Which of 12 crystals that contain tantalum has a maximum zone-centre phonon frequency without LO shift of 205.49 cm⁻¹, within 20.00 cm⁻¹? The maximum zone-centre phonon frequency without LO shift is calculated with SevenNet-0 in SevenNet, one candidate at a time. For each candidate, the volume per atom from earlier calculations is given in the table.

```
candidate    structure  volume per atom (Å³)
Hf5TaN6           Amm2                  11.5
TaZn2N3           C2/m                  10.5
TaAlRu2         P4/mmm                  14.7
SrCaTa2O6       P4/mmm                  13.3
Ta2W2Si5Ge3         Pm                  15.0
TaNbW2            P2/m                  17.1
LiTaO2        P6_3/mmc                   9.8
Ti2Ta2NbNi5     P4/mmm                  14.0
Ta3Nb           P4/mmm                  18.3
Ti3TaCN3         P-6m2                  11.8
TaW2Mo            P2/m                  16.6
Mg2ScTaO6         Pmm2                  15.2
```

For crystals that contain tantalum, earlier results indicate that the maximum zone-centre phonon frequency without LO shift is mostly lower where the volume per atom is larger. The choice of candidates follows this.

1. For the first candidate, LiTaO2, the maximum zone-centre phonon frequency without LO shift comes out as 713.02 cm⁻¹.
2. Being above the target, this calls for a larger volume per atom. Mg2ScTaO6, at 15.2 Å³, gives 831.92 cm⁻¹.
3. Mg2ScTaO6 does not follow the expected trend: its result moved away from the target. Other factors besides the volume per atom matter, and further candidates are calculated. Being above the target, this calls for a larger volume per atom. Ta3Nb, at 18.3 Å³, gives 120.08 cm⁻¹.
4. A linear estimate from the last two results places the target near a volume per atom of 17.9 Å³. The closest remaining candidate is TaNbW2, at 17.1 Å³, with 197.27 cm⁻¹.

This crystal meets the target of 205.49 cm⁻¹ within the tolerance, and the search stops.